Question: at which biaxial strain in the (110) plane does the minimum direct gap of CsAu (CsCl type) reach 1.384 eV, within 0.010 eV? Calculations with HSE06@PBE in GPAW answer it. All calculations use structures relaxed earlier with PBEsol. The accessible settings are limited to -2.4, -1.2, 0, +1.2 and +2.4 %.

First run: 0 %, giving 1.499 eV.
This is too high, and one run does not show which way to go. A second run at -1.2 % gives 1.391 eV.
This lies within the tolerance of the target, so no further run is needed. Total: two runs.